At which pressure does the volume per atom of CuRh2Se4 (spinel) reach 18.678 Å³, within 0.100 Å³? We answer this with calculations using r2SCAN in VASP 6.6.1. Runs are available at 0, 5, 10, 15 and 20 GPa and at no other settings.

The first run, at 0 GPa, gives 19.558 Å³. A value that is too high can be corrected with some basic physics: pressure lowers the volume per atom. So we move to 10 GPa. This gives 18.038 Å³. From a linear estimate through the last two runs we get about 5.8 GPa, so we run at the nearest available setting, 5 GPa. It gives 18.707 Å³. This lies within the tolerance, so we are done.